## Tuning the change in volume per atom of ScAlO3 (R-3c) by pressure

Using the unnamed code with r2SCAN, the search determines the pressure at which the change in volume per atom of ScAlO3 (R-3c) equals -7.91 %, within a tolerance of 0.30 %. No runs can be made between the listed settings, which are 5, 10, 15 and 20 GPa.

A first calculation at 5 GPa yields -2.25 %. With the starting setting at the edge of what is available and its result above the target, the search can only proceed in one direction. It moves to 10 GPa, where the calculation returns -4.25 %.

Following a straight line through the previous two runs, the target should lie near 19.1 GPa. The nearest setting that can be used is 20 GPa, and it yields -7.73 %. The value is close enough to the target, and the workflow ends the search at this point.